Sr6GeSnO2 (P4/mmm), transverse speed of sound. Want 2.78 km/s, within 0.03 km/s. Will scan share of Sr replaced by Ca. SevenNet-0 calculations in SevenNet. Settings are limited to 16.7, 66.7, 83.3 and 100 %. Other values cannot be run.

At 83.3 % the value is 2.85 km/s. Value too high so far. Direction unknown, so tried 16.7 %. Got 2.25 km/s.

Bracketed between 16.7 % and 83.3 %. At 66.7 %: 2.69 km/s. No setting meets the target. The target of 2.78 km/s lies between the results for 66.7 % and 83.3 %. Neither result is within the tolerance. The closest is 83.3 %, with 2.85 km/s. A straight line between the two results reaches 2.78 km/s at about 76 %.